The task is to find the biaxial strain in its plane at which SnSe (single layer) has a mean nearest-neighbour distance of 2.7227 Å. A result within 0.0020 Å counts. We use SevenNet-0 in SevenNet. The answer must come from the settings we can actually run. Those are 0, +1.5, +3 and +6 %, and only those.

We start at 0 %. The result is 2.7329 Å. The first run sat at the edge of the available settings. Its result was too high, so every remaining candidate lies on one side. We try +3 % and get 2.7119 Å.

A linear estimate from the last two runs puts the target near +1.5 %. We take the closest setting we have, +1.5 %. The result is 2.7229 Å. That does it. The setting +1.5 % gives 2.7229 Å, which meets the target of 2.7227 Å, after three runs.